Progress report: share of As replaced by P and the lattice parameter a of InAs (zinc blende)

This part concerns InAs (zinc blende). Using LDA calculations in GPAW 26.7.0, I search for the share of As replaced by P at which its lattice parameter a is 5.86 Å, give or take 0.01 Å. My runs are restricted to 0, 25, 50, 75 and 100 %.

I started at 25 %, which gives 5.97 Å. That is too high, but from one run I cannot yet say which way the setting should change. A second run at 75 % gives 5.86 Å. Since this is within the tolerance, no further runs were needed.